Among 9 crystals that contain oxygen, the one with a Fermi velocity of 4.35 ×10⁵ m/s, within 0.09 ×10⁵ m/s, was sought. The Fermi velocity was calculated for one candidate at a time with LDA in CP2K 2026.2. The structures used had been relaxed beforehand with PBE. Known values of mean atomic mass for the candidates are given in the table.

| candidate | mean atomic mass (u) |
|---|---|
| MnO (rock salt) | 35.47 |
| FeO (NiAs type) | 35.92 |
| MgFeO2 (R-3m) | 28.04 |
| FeO (P4_2/mmc) | 35.92 |
| Ti2O (CdI2 type) | 37.24 |
| In2CO (P3m1) | 64.41 |
| CuAgO2 (C2/m) | 50.85 |
| Tl2CO (P3m1) | 109.19 |
| FeO (rock salt) | 35.92 |

Earlier results for crystals that contain oxygen show that those with a higher mean atomic mass mostly have a higher Fermi velocity. This relation was used to guide the choice of candidates.

A value of 4.06 ×10⁵ m/s was obtained for the first candidate, In2CO. This result is too low, so a candidate with a higher mean atomic mass was taken next: Tl2CO, with a mean atomic mass of 109.19 u. It gave 4.33 ×10⁵ m/s. The result matches the target of 4.35 ×10⁵ m/s, and the search among the crystals was ended.